The question is which of 12 crystals of space group P-6m2 has a maximum zone-centre phonon frequency without LO shift of 496.9 cm⁻¹, within 20.0 cm⁻¹. The maximum zone-centre phonon frequency without LO shift is calculated for one candidate at a time with SevenNet-0 in SevenNet. Values of the volume per atom are available for every candidate from prior calculations. They are given in the table.

| candidate | volume per atom (Å³) |
|---|---|
| Nb6GePb | 18.55 |
| TaW2N3 | 10.55 |
| Zr4ZnGeC2 | 17.10 |
| CoNiRu2 | 12.49 |
| Na3BrCl2 | 24.76 |
| YCo4Ni | 13.83 |
| NaLiHg | 24.59 |
| NaCuHg | 21.36 |
| InAgPCl | 26.53 |
| TiTaCu2 | 15.28 |
| Sc2AlGaO6 | 10.97 |
| Sc2CO | 14.51 |

In earlier results for crystals of space group P-6m2, the volume per atom and the maximum zone-centre phonon frequency without LO shift mostly move in opposite directions, a larger volume per atom corresponding to a lower maximum zone-centre phonon frequency without LO shift. This trend directs the search.

The search begins with InAgPCl. Its maximum zone-centre phonon frequency without LO shift is 192.4 cm⁻¹.

Since the value is too low, the search moves to a smaller volume per atom and takes Nb6GePb (18.55 Å³), which yields 183.3 cm⁻¹.

The result for Nb6GePb moved away from the target, contrary to the rule of thumb, so the volume per atom alone does not determine the outcome. The search continues. Since the value is too low, the search moves to a smaller volume per atom and takes Sc2AlGaO6 (10.97 Å³), which yields 744.4 cm⁻¹.

The last two results, connected by a straight line, point to a volume per atom of about 14.31 Å³. The next candidate is therefore Sc2CO, whose volume per atom of 14.51 Å³ is closest. Its result is 510.0 cm⁻¹.

With this result the search among the crystals is complete, after four runs.